# Which of the crystals that contain copper has the wanted density

We look for a crystal with a density of 6.16 g/cm³ within 0.30 g/cm³ among 11 crystals that contain copper. Each candidate gets its own MACE-MPA-0 calculation in MACE.

The table below lists the known mean atomic mass of each candidate.

| candidate | structure | mean atomic mass (u) |
|---|---|---|
| Cu2AgPt | I-4m2 | 108 |
| Al4CdCuO8 | F-43m | 29 |
| CuRh2 | I4/mcm | 90 |
| Co3NiCu4 | C2 | 61 |
| MgZnCu2O4 | Pm | 35 |
| Ba2CuO3 | Immm | 64 |
| GdCuAs2 | P4/nmm | 93 |
| NiCu3Ir2 | P-3m1 | 106 |
| Ti3AlCu4 | Im-3m | 53 |
| Al3Cu | R-3m | 36 |
| AlCu3 | Cu3Au type | 54 |

For crystals that contain copper, earlier results link a higher mean atomic mass mostly to a higher density. We pick candidates with this in mind.

Al3Cu comes first. Its density is 3.98 g/cm³. Too low, so we turn to a higher mean atomic mass and pick AlCu3 (54 u). The result is 7.24 g/cm³. Fitting a straight line to the last two results places the target at a mean atomic mass of about 48 u. Ti3AlCu4, at 53 u, is the closest of those left, and its result is 6.19 g/cm³. With this the target 6.16 g/cm³ is reached, and this crystal is our answer. The search uses three runs.